### Biaxial strain in its plane as a handle on the mean nearest-neighbour distance of CdIBr (single layer)

What we want is the biaxial strain in its plane at which CdIBr (single layer) has a mean nearest-neighbour distance of 2.860 Å, give or take 0.001 Å. To find it, we run WC calculations in SIESTA. Here the choice is fixed in advance: a run is possible at -0.8, 0, +0.8 and +1.6 % and at no other setting.

First we try 0 %, which gives 2.867 Å.

Here is the reasoning. The value is too high, and stretching a crystal usually moves its atoms apart. Following that, we pick -0.8 % and get 2.860 Å. That is within the tolerance, so we stop.